Matching a transverse speed of sound specification within crystals that contain carbon

Question: which of 12 crystals that contain carbon has a transverse speed of sound of 3.533 km/s, within 0.100 km/s? The transverse speed of sound is calculated for one candidate at a time with PET-OMat-S in UPET 0.3.1.

Below are the candidates with their volume per atom, obtained in earlier calculations.

```json
[
  {"candidate": "Hf8C5N", "structure": "C222", "volume per atom (Å³)": 14.10},
  {"candidate": "Ge4SnC", "structure": "P3m1", "volume per atom (Å³)": 21.81},
  {"candidate": "Zr5CN4", "structure": "I4/m", "volume per atom (Å³)": 12.33},
  {"candidate": "HfTiC", "structure": "Cmmm", "volume per atom (Å³)": 14.83},
  {"candidate": "Si8GeSn2C", "structure": "Cm", "volume per atom (Å³)": 22.28},
  {"candidate": "SiC", "structure": "C2/m", "volume per atom (Å³)": 11.04},
  {"candidate": "ZnNiC2O6", "structure": "R-3", "volume per atom (Å³)": 9.57},
  {"candidate": "MoCS", "structure": "Cmc2_1", "volume per atom (Å³)": 11.84},
  {"candidate": "Ge5C3", "structure": "P-43m", "volume per atom (Å³)": 14.71},
  {"candidate": "Ti3CrCN3", "structure": "Pm", "volume per atom (Å³)": 9.42},
  {"candidate": "Si5Sn2C", "structure": "P-42m", "volume per atom (Å³)": 20.54},
  {"candidate": "Zr3Hf2C5", "structure": "R-3m", "volume per atom (Å³)": 12.84}
]
```

Earlier results for crystals that contain carbon show that those with a larger volume per atom mostly have a lower transverse speed of sound. This guides the choice of candidates.

Run 1: Ti3CrCN3, with 5.536 km/s. With the result too high, the search moves to HfTiC, whose volume per atom is 14.83 Å³, a larger value. It yields 3.573 km/s. Target of 3.533 km/s met. This crystal is the one the search was after.